We search 11 crystals of four elements for a maximum zone-centre phonon frequency without LO shift of 418 cm⁻¹. The tolerance is 10 cm⁻¹. Candidates are calculated one after the other with PBE in CP2K 2026.2. Known values of mean nearest-neighbour distance from earlier calculations:

```
candidate	structure	mean nearest-neighbour distance (Å)
NiPtSiGe	P4mm	2.48
CsTlBrCl	P4mm	3.23
MnZnSO	P3m1	2.12
ScGaAu2S4	P-3m1	2.37
AlGaInAs3	P3m1	2.52
Hf2SiGeO8	C2	1.73
HfNbCN	P4/mmm	2.24
TiAlCoAg	P4mm	2.58
AlBiAsP	Pmm2	2.53
ScGaIn2O6	P-6m2	2.06
AlInCdO4	R3m	2.02
```

The choice follows a trend from earlier results for crystals of four elements: where the mean nearest-neighbour distance is larger, the maximum zone-centre phonon frequency without LO shift is mostly lower.

A first calculation, for MnZnSO, gives 430 cm⁻¹.

Too high, so a crystal with a larger mean nearest-neighbour distance is tried: HfNbCN, at 2.24 Å, which gives 558 cm⁻¹.

Against expectation, HfNbCN moved the result away from the target. Mean nearest-neighbour distance is only part of the picture. The search continues. Since the value is too high, we try AlGaInAs3. Its mean nearest-neighbour distance of 2.52 Å is larger. The result is 349 cm⁻¹.

By a straight line through the last two points, the target lies near a mean nearest-neighbour distance of 2.43 Å. We take NiPtSiGe, with 2.48 Å, and obtain 285 cm⁻¹.

The result for NiPtSiGe moved away from the target, against the rule of thumb. So mean nearest-neighbour distance is not all that counts. The search goes on. Since the value is too low, we try ScGaAu2S4. Its mean nearest-neighbour distance of 2.37 Å is smaller. The result is 413 cm⁻¹.

This is the crystal sought. In total, five runs were made.